# Finding the thickness of a film with (100) faces that gives TaNbP2 (Imm2) the wanted mean nearest-neighbour distance

This part looks for the thickness of a film with (100) faces that gives TaNbP2 (Imm2) a mean nearest-neighbour distance of 2.477 Å, within 0.001 Å. All runs use PBE in GPAW. Calculations are only available at the following settings: 5, 6.7, 8.3 and 10 Å.

We start at 6.7 Å, which gives 2.465 Å. The value is too low. With a single run we cannot yet tell the direction, so the next run is at 8.3 Å, which gives 2.478 Å. That is within the tolerance, so the search stops here.